We look for the biaxial strain in the (001) plane at which W4Te5Se3 (Pm) has a mean nearest-neighbour distance of 2.703 Å (to within 0.001 Å), using optB88-vdW in CP2K. Runs can be performed at 0, +0.5, +1 and +1.5 %, but not at any intermediate setting.

Our first run is at 0 % and gives 2.694 Å. Given that stretching a crystal usually moves its atoms apart, we step from a result that is too low to +0.5 %. There we find 2.698 Å.

Fitting a straight line to the last two runs gives about +1.12 %. Running at +1 %, the nearest setting, yields 2.700 Å. By a linear estimate the target lies near +1.75 %. The nearest setting we can use is +1.5 %, which gives 2.703 Å. The result falls within the tolerance, and no further runs are needed.